Biaxial strain in the (111) plane as a control parameter for the minimum direct gap of Ba2ZrPbO6 (Fm-3m)

The minimum direct gap of Ba2ZrPbO6 (Fm-3m) was calculated with CP2K at the PBE level for several values of the biaxial strain in the (111) plane, until a value of 1.721 eV was reached within 0.030 eV. The available settings are restricted to -2, -1, 0, +1 and +2 %.

The first calculation, performed at 0 %, yielded 1.842 eV. The value was too high. To establish the direction of the change, a further run was carried out at -2 %, which gave 2.075 eV.

A straight line through the last two runs reaches the target at about +1.0 %. The nearest available setting, +1 %, gave 1.707 eV. This result agrees with the target within the tolerance, so that no further runs were required.

All runs described above are listed in the following table in the order in which they were performed.

\begin{tabular}{lr}
\hline
strain (\%) & minimum direct gap (eV) \\
\hline
0 & 1.842 \\
-2 & 2.075 \\
1 & 1.707 \\
\hline
\end{tabular}